## Candidates with a given product of resistivity and mean free path from crystals of space group I4/mmm that contain zirconium

For 12 crystals of space group I4/mmm that contain zirconium, the question is which one has a product of resistivity and mean free path of 27.705 ×10⁻¹⁶ Ω m², give or take 0.800 ×10⁻¹⁶ Ω m². The product of resistivity and mean free path of each candidate is calculated in turn with PBEsol in VASP. The table below lists the volume per atom of each candidate, taken from earlier calculations.

```
candidate,volume per atom (Å³)
ZrV2C3,10.19
ZrV2Co2,14.26
ZrHf2CN2,11.80
ZrRu2Si2,15.32
ZrHf2C3,12.38
MgZr3,21.65
ZrPb3,26.07
ZrAu2,18.24
ZrCu2Si2,14.07
Zr3CN2,12.13
Zr2HfCN2,11.96
Zr3Sn,21.77
```

Guided by earlier results for crystals of space group I4/mmm that contain zirconium, the search assumes that a larger volume per atom mostly means a larger product of resistivity and mean free path.

1. The first candidate is Zr3CN2, and its product of resistivity and mean free path comes out as 10.194 ×10⁻¹⁶ Ω m².
2. That is too low, so a crystal with a larger volume per atom comes next: MgZr3, with 21.65 Å³. It gives 27.258 ×10⁻¹⁶ Ω m².

With this result, the search has found its crystal.